### Finding the strain along [001] under uniaxial stress that gives KLaHf2O6 (I-42m) a chosen maximum zone-centre phonon frequency without LO shift

At what strain along [001] under uniaxial stress does the maximum zone-centre phonon frequency without LO shift of KLaHf2O6 (I-42m) reach 791.7 cm⁻¹, to within 2.0 cm⁻¹? We answer this with calculations using MACE-MPA-0+D3(BJ) in MACE. Only the settings -1.5, 0, +1.5 and +3 % are open to calculation, and no values in between can be tried.

Starting at 0 %, we find 768.7 cm⁻¹.

This is too low, and a single run does not tell us which way to go. A second run at -1.5 % gives 791.2 cm⁻¹.

This result lies within the tolerance, which completes the search.